Using PET-MAD-S 1.6 as run in UPET, calculations are performed for K2AuAs (Cmcm) at several values of the biaxial strain in the (001) plane until its in-plane stress lies within 0.1 GPa of 0.4 GPa. The calculations are possible at the settings -2, -1, +1 and +2 % and at no others.

The first calculation, at +2 %, gives 0.7 GPa. So far the value is too high. Since more stretching needs more tensile stress, the next setting should lie on the side that corrects this, and -1 % was chosen. It gave -0.4 GPa.

A straight line through the last two results reaches the target at about +1.2 %. The nearest available setting is +1 %, which gives 0.4 GPa. The value now agrees with the target of 0.4 GPa within the tolerance, and the search is complete after three runs.